# Target uniaxial stress of SiC (wurtzite) and the strain along [0001] under uniaxial stress that yields it

This section determines the strain along [0001] under uniaxial stress that gives SiC (wurtzite) a uniaxial stress of 15.828 GPa, within 2.000 GPa, from WC calculations in ABINIT. The available settings are limited to -3, -1.5, +1.5 and +3 %.

At -3 %, the first calculation yields -16.745 GPa. So far the result is too low. From physics, more stretching needs more tensile stress. This points to +1.5 %, and the run gives 7.855 GPa. A straight line through the last two runs reaches the target at about +3.0 %. The nearest available setting is +3 %, which gives 15.229 GPa. This value is within the tolerance, which ends the search.

We summarize all of these runs in the table below, listed in the order in which they ran.

| strain (%) | uniaxial stress (GPa) |
|---|---|
| -3 | -16.745 |
| 1.5 | 7.855 |
| 3 | 15.229 |